The aim here is to find the biaxial strain in the (001) plane for which TaNbO5 (P2/m) has a band gap of 3.23 eV, within 0.02 eV, using r2SCAN calculations in VASP. Runs are limited to -2.4, -1.2, 0, +1.2 and +2.4 %, and no intermediate settings are available.

We begin at 0 %, which gives 3.12 eV. Because this is below the target and one run cannot show the trend, a second run at -2.4 % is needed. It yields 3.33 eV. Drawing a straight line through the two most recent points gives about -1.3 % for the target. The closest setting we can use is -1.2 %, and it yields 3.23 eV. The deviation from the target is now within the tolerance. In all, three runs were made.